### Matching a target ionisation energy within films with (110) faces

The search looks among 12 films with (110) faces for one with an ionisation energy of 5.69 eV, to within 0.09 eV. Candidates are calculated one after the other with PBEsol in the unnamed plane-wave code. For each candidate, the mean nearest-neighbour distance is already known from earlier calculations:

| candidate | crystal structure | film | mean nearest-neighbour distance (Å) |
|---|---|---|---|
| GaAlN2(110) | – | 8 Å, Al at the surface | 2.04 |
| ZnBeTe2(110) | I-42d | 10.3 Å | 2.45 |
| AlAs(110) | zinc blende | 6.0 Å | 2.44 |
| Si2N2O(110) | Cmc2_1 | 18.8 Å | 1.66 |
| SrCaTe2(110) | P4/mmm | 12.9 Å | 3.17 |
| LiF(110) | rock salt | 4.3 Å | 1.95 |
| SrCaF4(110) | – | 8 Å, Ca at the surface | 2.32 |
| BeSnP2(110) | – | 10 Å, P at the surface | 2.23 |
| GaN(110) | zinc blende | 6.4 Å | 1.89 |
| NbBiO4(110) | Cmc2_1 | 3.8 Å | 1.95 |
| Ga2AsP(110) | I-42d | 17.7 Å | 2.37 |
| IrO2(110) | I4_1/amd | 5.5 Å | 1.88 |

The choice is guided by a trend seen in earlier results for films with (110) faces: those with a larger mean nearest-neighbour distance mostly show a lower ionisation energy.

The search starts with ZnBeTe2(110), whose ionisation energy comes out as 5.23 eV. The value falls short of the target. Next is BeSnP2(110), which has a smaller mean nearest-neighbour distance (2.23 Å), and it gives 5.25 eV. To bring the value up, a crystal with a smaller mean nearest-neighbour distance is chosen: GaAlN2(110), at 2.04 Å. It gives 4.40 eV. The result for GaAlN2(110) moved away from the target, against the rule of thumb, so the mean nearest-neighbour distance is not all that counts. The search continues. To bring the value up, a crystal with a smaller mean nearest-neighbour distance is chosen: IrO2(110), at 1.88 Å. It gives 5.64 eV. This crystal is the one that was looked for, so the search ends after four runs.